**On the strain along [0001] under uniaxial stress required for a chosen mean nearest-neighbour distance in GaAgO2 (R-3m)**

Using the chgnet package at the CHGNet 0.3.0 level, we search for the strain along [0001] under uniaxial stress at which GaAgO2 (R-3m) attains a mean nearest-neighbour distance of 2.0609 Å, to within 0.0007 Å. Runs are available exclusively at -0.8, 0, +0.8 and +1.6 %, and no intermediate settings were examined.

At 0 %, the first run returns 2.0510 Å.

The present value is too low. Because stretching a crystal usually moves its atoms apart, the appropriate next setting is +1.6 %, and this yields 2.0607 Å.

The result agrees with 2.0609 Å to within the tolerance, so the search ends here, after two runs in total.